### Finding the biaxial strain in the (001) plane that gives NbCu3Se4 (P-43m) the band gap we want

We run GPAW 26.7.0 with MS2 on NbCu3Se4 (P-43m) and change the biaxial strain in the (001) plane until the band gap lands on 1.21 eV, within 0.02 eV. The runs are limited to -4.5, -3, -1.5 and 0 %, and nothing in between.

We begin with -1.5 %, which gives 1.42 eV. That is too high, and one run doesn't tell us which way to go, so we try -4.5 % next, which gives 1.20 eV. This one lands close enough to 1.21 eV, inside the tolerance, and the search ends.